We look for the biaxial strain in the (010) plane that gives HfWO5 (Pmn2_1) a density of 7.281 g/cm³, within 0.007 g/cm³, using PET-OMat-S calculations in UPET 0.3.1. You may choose from -1, -0.5, 0 and +0.5 %, and no other settings are possible.

At 0 %, the first run gives 7.189 g/cm³.

So far the result is too low, and it is known that stretching a crystal usually lowers its density. The search therefore continues with −1 % and obtains 7.280 g/cm³.

Since this is within the tolerance, no further runs are needed. In total the search took two runs.